Target: a lattice parameter b of 3.6114 Å ± 0.0010 Å for PtSnS4 (P2/m). The setting varied is pressure, and each run is a PET-OMat-S+D3(BJ) calculation in UPET 0.3.1. The available settings are limited to 0, 1, 2 and 4 GPa.

Run 1 is at 0 GPa and gives 3.6337 Å. The value so far is too high. Since pressure usually shortens the lattice parameters, the next run used 2 GPa, which gave 3.6235 Å.

The last two runs, joined by a straight line, point to about 4.4 GPa. Taking the nearest available setting, 4 GPa, gives 3.6119 Å. The result falls within the tolerance, which completes the search.